Calculations with r2SCAN in the unnamed code are performed on one candidate at a time to find which of 10 crystals that contain tin has a volume per atom of 23.945 Å³, within 0.500 Å³. Known values of the mean atomic mass for the candidates are collected in the following table.

```
candidate,mean atomic mass (u)
In3Au2Sn (R3m),143
SnPb3O6 (R-3),84
Ti3SnO8 (Immm),33
Sn3PbSe4 (Pm-3m),110
CuPdSn8 (C222),112
Mg2SnO4 (Pbam),33
Pd5Sn (R32),108
SiGe2SnO8 (P-1),35
Ag5Sn (C2),110
GeSnO4 (P2/c),43
```

The choice of candidates was guided by earlier results for crystals that contain tin, according to which those with a higher mean atomic mass mostly show a larger volume per atom. The first candidate is Ag5Sn, for which a volume per atom of 18.238 Å³ is obtained. To raise the result, a crystal with a higher mean atomic mass is selected: In3Au2Sn (143 u). Its calculation yields 24.012 Å³. This crystal is therefore the one that was sought, and the search was concluded after two runs.